## Looking through crystals that contain copper for the right maximum zone-centre phonon frequency without LO shift

Here is how I searched 15 crystals that contain copper for a maximum zone-centre phonon frequency without LO shift of 127.2 cm⁻¹, to within 7.0 cm⁻¹. Each candidate was calculated separately with PBE in GPAW.

From earlier calculations, the mean nearest-neighbour distance of each candidate is already known:

| candidate | mean nearest-neighbour distance (Å) |
|---|---|
| KCuCl2 (P4/mmm) | 2.8838 |
| K2CuSb (Cmcm) | 3.0568 |
| CuW (CsCl type) | 2.6300 |
| TaCu2Ru (P4/mmm) | 2.6171 |
| MgCu2Te2 (P-4m2) | 2.7067 |
| ScCuTe2 (P3m1) | 2.6667 |
| KCuHgI4 (P222) | 2.7992 |
| NiCu3 (Fm-3m) | 2.4785 |
| Al5CuS8 (F-43m) | 2.3244 |
| AlNiCu (half-Heusler) | 2.4181 |
| Li2CuTeS3I (Cm) | 2.4248 |
| NiCu2 (fluorite) | 2.3815 |
| Cu2Ir (CdI2 type) | 2.5878 |
| CoCu2 (CdI2 type) | 2.5217 |
| Cu3Ir (Fm-3m) | 2.5514 |

For crystals that contain copper, previous results suggest that a larger mean nearest-neighbour distance tends to mean a lower maximum zone-centre phonon frequency without LO shift, and I picked candidates accordingly.

For CoCu2, my first calculation, I got 238.2 cm⁻¹. Too high. Next I took KCuHgI4, whose mean nearest-neighbour distance is larger (2.7992 Å), and got 125.4 cm⁻¹. So this is the crystal I was looking for, and I stopped after two runs.